### Selection among germanium-doped crystals that contain carbon by maximum gap near the Fermi level

A crystal is sought among 12 germanium-doped crystals that contain carbon whose maximum gap near the Fermi level lies within 0.07 eV of 0.59 eV. The candidates are calculated in turn with r2SCAN, run in the unnamed code. Earlier calculations have already determined the distance to the site's neighbours of each candidate. These values are listed here.

| candidate | crystal structure | defect | mean distance to neighbours (Å) |
|---|---|---|---|
| Si3C5 | P-43m | Ge-doped, cell of 64 atoms | 1.92 |
| C | – | Ge-doped, sheet, cell of 32 atoms | 1.86 |
| MnCN2 | R-3m | Ge-doped, cell of 32 atoms | 1.79 |
| Sc4C3 | I-43d | Ge-doped, cell of 28 atoms | 2.51 |
| CuCSN | R3m | Ge-doped, cell of 52 atoms | 1.67 |
| SiC | P6_3mc | Ge-doped, cell of 48 atoms | 2.14 |
| SrB2C2 | I4/mcm | Ge-doped, cell of 40 atoms | 1.82 |
| MgCN2 | R-3m | Ge-doped, cell of 64 atoms | 1.75 |
| CaC2 | C2/m | Ge-doped, cell of 72 atoms | 1.74 |
| CdCN2 | R-3m | Ge-doped, cell of 64 atoms | 1.67 |
| Si4SnC5 | R3m | Ge-doped, cell of 70 atoms | 1.99 |
| Si2CN4 | Aea2 | Ge-doped, cell of 28 atoms | 1.65 |

For germanium-doped crystals that contain carbon, earlier results suggest that a larger distance to the site's neighbours usually comes with a smaller maximum gap near the Fermi level, so the choice follows that trend.

The first candidate is Ge-doped Sc4C3. Its maximum gap near the Fermi level comes out as 0.43 eV. The value is too low. Moving to a smaller distance to the site's neighbours, we calculate Ge-doped SiC, whose distance to the site's neighbours is 2.14 Å, and obtain 0.55 eV. This crystal is the one sought, and the search ends.